Which of 12 crystals that contain antimony has a volume per atom of 20.966 Å³, within 0.600 Å³? We calculate the volume per atom for one candidate at a time, with PBE in VASP. For all candidates the mean atomic mass is known in advance. Here it is:

```
candidate           mean atomic mass (u)
Al4Sb2AsP (Pm)                      57.2
B2SbP (P3m1)                        43.6
MgGeSbP (R3m)                       62.4
VGaSb4Se10 (Cm)                     87.3
Mn2SbAsO6 (R3m)                     40.3
AlIn3Sb4 (Pmm2)                    107.3
In3SbP2 (Cc)                        88.0
SbAs (R3m)                          98.3
Pd2BiSb (P-6m2)                    135.9
Al4Sb3As3P4 (R3m)                   58.7
AlGa4Sb2AsP2 (Cm)                   68.6
Al12SbAsP10 (Amm2)                  34.6
```

Among crystals that contain antimony, a higher mean atomic mass mostly goes with a larger volume per atom, as earlier results show. This guides our next pick.

Mn2SbAsO6 goes first. It gives 13.196 Å³. The value falls short. We choose VGaSb4Se10, whose mean atomic mass of 87.3 u is higher. The calculation yields 29.595 Å³. A straight line through the two latest results points to a mean atomic mass near 62.6 u. The remaining candidate closest to this is MgGeSbP (62.4 u). The calculation yields 27.515 Å³. The result lies above the target. The next candidate needs a lower mean atomic mass. We take B2SbP (43.6 u) and get 14.973 Å³. A straight line through the last two results puts the target at a mean atomic mass of about 52.6 u. Al4Sb2AsP comes nearest among those left, with 57.2 u. It gives 25.893 Å³. We stop the search after five runs. The results and the rule behind the search say that the wanted crystal should have a mean atomic mass between 43.6 u and 57.2 u. None of the untried candidates lies there. Among the crystals tried, Al4Sb2AsP comes closest, at 25.893 Å³.